This search looks for the biaxial strain in the (0001) plane that gives Al2SbP (R3m) a mean nearest-neighbour distance of 2.4445 Å, allowing 0.0020 Å. All runs are done in VASP with PBEsol. The available settings are restricted to -1.2, 0, +1.2 and +2.4 %.

At 0 %, the first calculation yields 2.4495 Å. -1.2 % is chosen next because the value so far is too high and stretching a crystal usually moves its atoms apart. It gives 2.4398 Å. Neither -1.2 % nor 0 % reaches the tolerance, although the target of 2.4445 Å lies between their results and the two settings are neighbours. The search therefore ends without a match. Closest: -1.2 %, with 2.4398 Å. By linear interpolation, the target would be reached at about -0.6 %.